Which of 8 crystals of space group R3m has a Debye temperature of 251.12 K, within 20.00 K? We calculate the Debye temperature candidate by candidate with optB88-vdW in SIESTA. The following table gives the known mean atomic mass of each candidate:

| candidate | mean atomic mass (u) |
|---|---|
| AlBP2 | 25 |
| ZnTe | 96 |
| ZnSe | 72 |
| GaBAsP | 47 |
| GaInSbP | 84 |
| VCu3SeS3 | 52 |
| InBSbP | 70 |
| GaBN2 | 27 |

Among crystals of space group R3m, a higher mean atomic mass has mostly gone together with a lower Debye temperature in earlier results, and the search makes use of this.

Candidate one is ZnTe, which yields 214.75 K.

Since the result is too low, we go to a lower mean atomic mass: GaInSbP, at 84 u, gives 261.53 K.

This crystal is the one the search looks for, and the search ends after two runs.